Which of 8 films that contain chlorine has an ionisation energy of 5.3 eV, within 0.1 eV? The ionisation energy is calculated for one candidate at a time with PBE+D3(BJ) in SIESTA 5.4.2. The mean nearest-neighbour distance of each candidate is known from earlier calculations and is listed below.

| candidate | crystal structure | film | mean nearest-neighbour distance (Å) |
|---|---|---|---|
| CsGeBr2Cl(010) | Cm | 8.0 Å | 2.74 |
| Rb2KCl3(110) | – | 8 Å, Rb at the surface | 3.31 |
| LiCl(001) | rock salt | 7.6 Å | 2.49 |
| RbLaCl4(11-20) | R-3m | 10.2 Å | 2.88 |
| K3BrCl2(001) | Immm | 13.8 Å | 3.13 |
| Ag2BrCl(11-20) | R-3m | 3.9 Å | 2.63 |
| KNa2Cl3(110) | – | 8 Å, Na at the surface | 3.06 |
| KCl(110) | – | 8 Å, K at the surface | 3.25 |

Among films that contain chlorine, a larger mean nearest-neighbour distance has mostly gone with a lower ionisation energy in earlier results, and the choice is guided by this.

Starting with LiCl(001), one obtains 6.9 eV. The value lies above the target, so KCl(110), whose mean nearest-neighbour distance of 3.25 Å is larger, is calculated next, giving 5.3 eV. KCl(110) meets the target with 5.3 eV, after two runs.